Among 12 crystals of space group P2_1/c, which one has a formation energy equal to −1.2455 eV/atom, to within 0.1000 eV/atom? We answer this by calculating the formation energy of candidates in turn, using PBEsol in VASP. The following table lists the volume per atom of the candidates, as found in earlier calculations.

```json
[
  {"candidate": "Bi2O3", "volume per atom (Å³)": 16.222},
  {"candidate": "RbTlBr4", "volume per atom (Å³)": 36.443},
  {"candidate": "SrVN2", "volume per atom (Å³)": 14.577},
  {"candidate": "SnSiO4", "volume per atom (Å³)": 9.849},
  {"candidate": "VO2", "volume per atom (Å³)": 9.021},
  {"candidate": "YScAl2O6", "volume per atom (Å³)": 11.309},
  {"candidate": "Zn3P2O8", "volume per atom (Å³)": 12.326},
  {"candidate": "ZnGeN2", "volume per atom (Å³)": 11.937},
  {"candidate": "Na3YF6", "volume per atom (Å³)": 14.222},
  {"candidate": "PtI2", "volume per atom (Å³)": 31.707},
  {"candidate": "BaGa2As2", "volume per atom (Å³)": 25.254},
  {"candidate": "Au2BiS3", "volume per atom (Å³)": 23.167}
]
```

Among crystals of space group P2_1/c, a larger volume per atom has mostly gone with a higher formation energy in earlier results, and this guides which candidate to try. We begin with Na3YF6, and its formation energy is found to be −3.2814 eV/atom. Since the value is too low, we choose RbTlBr4, with a larger volume per atom of 36.443 Å³, and obtain −1.0329 eV/atom. The straight line through the last pair of results reaches the target at a volume per atom of about 34.342 Å³. We therefore take PtI2, whose volume per atom is 31.707 Å³, and find −0.3481 eV/atom. Against expectation, PtI2 moves us away from the target, so the volume per atom alone cannot guide the choice. We go on. Since the value is too high, we choose Au2BiS3, with a smaller volume per atom of 23.167 Å³, and obtain −0.1644 eV/atom. The result for Au2BiS3 moved away from the target, against the rule of thumb, so the volume per atom is not all that counts. The search goes on. To bring the value down, we move to SrVN2, whose volume per atom of 14.577 Å³ is smaller. Its result is −1.1970 eV/atom. So this is the crystal we were seeking, and no further candidates need be examined.